**Crystals of three elements screened for a target maximum zone-centre phonon frequency without LO shift**

The question addressed here is which of 15 crystals of three elements reaches a maximum zone-centre phonon frequency without LO shift of 646 cm⁻¹, with a tolerance of 20 cm⁻¹. It is answered by calculating the maximum zone-centre phonon frequency without LO shift with MACE-MPA-0 in MACE, candidate by candidate. The table below shows the volume per atom of each candidate, as obtained in earlier calculations.

\begin{tabular}{lrr}
\hline
candidate & structure & volume per atom (Å³) \\
\hline
In4As3P & Pmm2 & 28.85 \\
ScPtSn2 & P4/mmm & 20.50 \\
CeSeO & half-Heusler & 21.46 \\
Mn2AlCo & F-43m & 11.71 \\
Al2GaCo3 & P4/mmm & 11.70 \\
HfV3Se8 & P1 & 20.59 \\
PbZrO3 & cubic perovskite & 14.89 \\
In2Fe4Co & R-3m & 14.21 \\
ZrTa3C4 & P2\_1/m & 11.58 \\
V6PN2 & P-31m & 11.78 \\
CoWGe & P3\_112 & 13.38 \\
TaVN2 & P-6m2 & 9.94 \\
GaAuS2 & C2/m & 19.09 \\
Ta4VC5 & C2/m & 10.82 \\
Ta3NiSi4 & Pm & 14.48 \\
\hline
\end{tabular}

In earlier results for crystals of three elements, those with a larger volume per atom have, for the most part, a lower maximum zone-centre phonon frequency without LO shift. The selection of candidates takes this into account. The initial calculation, for Ta3NiSi4, returns 442 cm⁻¹. With the value too low, Ta4VC5 is chosen next for its smaller volume per atom of 10.82 Å³. The calculation returns 683 cm⁻¹. The straight line defined by the last two results meets the target at a volume per atom of approximately 11.38 Å³. The next calculation is therefore for ZrTa3C4, whose volume per atom of 11.58 Å³ is the closest available, and it gives 651 cm⁻¹. The result is within the tolerance, and the search ends with this crystal.